To identify which of 12 crystals that contain tungsten reaches a minimum direct gap of 2.268 eV within 0.050 eV, the minimum direct gap is calculated candidate by candidate with rev-vdW-DF2 as implemented in Quantum ESPRESSO 7.5.

Each candidate's mean atomic mass, already known, is given in the table below.

<table>
<tr><th>candidate</th><th>structure</th><th>mean atomic mass (u)</th></tr>
<tr><td>WMo3Se8</td><td>Pmm2</td><td>92.0</td></tr>
<tr><td>W2Te3S</td><td>Cm</td><td>130.4</td></tr>
<tr><td>WMo2Te6</td><td>P3m1</td><td>126.8</td></tr>
<tr><td>W4Te7Se</td><td>Pm</td><td>142.3</td></tr>
<tr><td>CrWS4</td><td>P-6m2</td><td>60.7</td></tr>
<tr><td>WMo3O12</td><td>Pm</td><td>41.5</td></tr>
<tr><td>WSeS</td><td>P-3m1</td><td>98.3</td></tr>
<tr><td>W3MoS8</td><td>P-6m2</td><td>75.3</td></tr>
<tr><td>WTeSe</td><td>Imm2</td><td>130.1</td></tr>
<tr><td>WMoSe4</td><td>P-3m1</td><td>99.3</td></tr>
<tr><td>WTeSe</td><td>P3m1</td><td>130.1</td></tr>
<tr><td>WMoTe3S</td><td>Imm2</td><td>115.8</td></tr>
</table>

Among crystals that contain tungsten, a higher mean atomic mass has been found in earlier results to go mostly with a smaller minimum direct gap, and the selection was guided accordingly. A value of 0.301 eV is found for the first candidate, WTeSe (P3m1). The result lies below the target. Accordingly, WMo3O12, whose mean atomic mass of 41.5 u is lower, is calculated next and gives 2.256 eV. This crystal is therefore the one that was sought, and the search was concluded after two runs.